## Adjustment of strain along [11-20] under uniaxial stress to reach a set Fermi velocity for TiVN2 (R-3m)

The aim was to find the strain along [11-20] under uniaxial stress at which the Fermi velocity of TiVN2 (R-3m) reached 4.62 ×10⁵ m/s, within 0.02 ×10⁵ m/s. This was determined by calculations with WC in SIESTA 5.4.2. The crystal structures had been relaxed beforehand with r2SCAN. At no setting other than -2.4, -1.2, 0, +1.2 and +2.4 % was a run possible.

The search began at +2.4 %, where the calculation gave 4.50 ×10⁵ m/s. The value from the first run was too low, and that run had already used a setting at the limit of the range. This left settings on one side only. The run with 0 % gave 4.72 ×10⁵ m/s. A straight line through the last two runs reached the target at about +1.1 %. The nearest available setting, +1.2 %, gave 4.61 ×10⁵ m/s. The target of 4.62 ×10⁵ m/s was thereby met within the tolerance, and the search ended after three runs.